### Exercise: the mean nearest-neighbour distance of NiHI (P6_3/mmc) as a function of the strain along [0001] under uniaxial stress

The task in this exercise is to find the strain along [0001] under uniaxial stress that brings the mean nearest-neighbour distance of NiHI (P6_3/mmc) to 1.9375 Å, to within 0.0010 Å, using PBE as implemented in VASP. Calculations are available only at the following settings: -1.5, -0.75, 0, +0.75 and +1.5 %.

A first calculation at 0 % returns 1.9236 Å. So far the result is too low. We know that stretching a crystal usually moves its atoms apart. Following that, the next run uses +0.75 % and yields 1.9308 Å.

A straight line through the last two runs reaches the target at about +1.45 %. The nearest available setting is +1.5 %, which gives 1.9381 Å. Here the result meets the target within the tolerance, and the search is complete after three runs.